At which biaxial strain in the (0001) plane does the in-plane stress of Si3Sn (R3m) reach 1.933 GPa, within 0.200 GPa? We answer this with GFN1-xTB calculations in tblite 0.8.0. Only the settings -1.5, -0.75, +0.75 and +1.5 % are available for runs.

The search begins at +0.75 %, with a result of 0.938 GPa. The current result is too low, and more stretching needs more tensile stress. The next run therefore uses +1.5 % and yields 1.802 GPa. This value falls within the tolerance, and the search concludes.